So we have 16 films that contain sulfur to pick from. Target electron affinity: 3.530 eV, tolerance 0.100 eV. Calculations are r2SCAN in VASP 6.6.1, one crystal at a time.

Each candidate has a known band gap from earlier calculations. They are listed below.

```
candidate       crystal structure    film  band gap (eV)
CdHgS2(11-20)                 R3m   6.2 Å           1.61
Cu2SiSeS2(010)               Imm2  16.5 Å           0.58
La2SO2(11-20)               P-3m1   6.0 Å           2.67
K2S3(100)                  Cmc2_1  10.8 Å           1.75
CuAgS(010)                   Cmcm  13.4 Å           0.54
Lu4S5O(100)                    C2   9.8 Å           2.91
CaSO4(100)                   Cmcm   7.0 Å           6.48
InTlS2(100)                I4/mcm  11.6 Å           1.42
NaLuS2(11-20)                R-3m   5.8 Å           2.18
Ga2GeS(110)                 I-42d  15.8 Å           1.22
CdS(110)              zinc blende   8.2 Å           2.09
Pb4TeSeS2(100)               C2/m  14.1 Å           1.45
AgPbAsS3(001)              P2_1/c   3.6 Å           1.73
ZnCd2SeS2(100)              I-4m2   4.1 Å           2.37
SnS2(001)                   Fd-3m  10.5 Å           1.23
Pb2SeS(100)                Pmn2_1   4.3 Å           1.88
```

We look at earlier results for films that contain sulfur. Those with a larger band gap mostly show a smaller electron affinity. So we choose with that in mind.

1. Start with Pb2SeS(100). It comes out at 3.081 eV.
2. Too low. So next we want a smaller band gap. That's SnS2(001), at 1.23 eV. It gives 4.980 eV.
3. The straight line through the last two results hits the target near 1.73 eV in band gap. Of the crystals left, AgPbAsS3(001) is nearest, with 1.73 eV. It comes out at 3.540 eV.

3.540 eV for AgPbAsS3(001). That's close enough to 3.530 eV, and we stop after three runs.